Target mean nearest-neighbour distance for TaCrSe2S2 (P3m1) and the biaxial strain in the (0001) plane that gets there

This search looks for the biaxial strain in the (0001) plane giving TaCrSe2S2 (P3m1) a mean nearest-neighbour distance of 2.447 Å, with a tolerance of 0.001 Å. Each run is a rev-vdW-DF2 calculation in VASP 6.6.1. We can run at -1.5, -0.75, 0, +0.75 and +1.5 % and at no other settings.

The first run, at 0 %, gives 2.436 Å.

Current result too low. Physically, stretching a crystal usually moves its atoms apart. That points towards +1.5 %, which returns 2.447 Å. That is near enough to 2.447 Å. Search finished after two runs.